At which share of Fe replaced by Co does the lattice parameter b of FeNi (C2) reach 7.4878 Å, within 0.0020 Å? PBEsol calculations in the unnamed plane-wave code answer this. The accessible settings are limited to 0, 5.56, 8.33 and 16.67 %.

A first calculation at 0 % returns 7.4993 Å.

Starting from an end of the range gave a value that was too high. All remaining settings lie on one side, and 8.33 % is next. The result is 7.4879 Å. This matches the target within the tolerance. The search ends here, after two runs.